The question is which strain along the line at right angles to a shortest lattice vector under uniaxial stress gives Sb2TeSe2 (single layer) a band gap of 0.856 eV, within 0.007 eV. It was answered by calculations with r2SCAN+D4 in VASP. Structures were relaxed with r2SCAN first, and the properties were then calculated on those fixed structures with a different method. Bear in mind that we can only look at 0, +0.75, +1.5 and +2.25 %, since those are the settings for which runs can be done here.

The search begins at 0 %, which gives 1.000 eV.

The first run sat at one end of the available settings and its value came out too high. That leaves only the settings on one side, so the next run uses +1.5 %, which gives 0.910 eV.

A straight-line estimate through the last two runs lands at about +2.40 %. Since +2.25 % is the nearest available setting, that was run next, giving 0.852 eV.

This is within the tolerance of the target, so the search stops here after three runs.

The following table gathers the runs described above, listed in the sequence in which they were made.

| strain (%) | band gap (eV) |
|---|---|
| 0 | 1.000 |
| 1.5 | 0.910 |
| 2.25 | 0.852 |